My question here is simple: what biaxial strain in the (0001) plane brings the density of Sc2GaN3 (P-3m1) to 4.99 g/cm³, give or take 0.01 g/cm³? To find out, I ran r2SCAN calculations in VASP. The settings available to me were limited to -1.2, 0, +1.2 and +2.4 %.

I started at 0 % and got 5.18 g/cm³. So far the value was too high. It is well established that stretching a crystal usually lowers its density, so the next setting to try was +2.4 %, and it gave 4.99 g/cm³. That result lies within the tolerance, so two runs were all it took.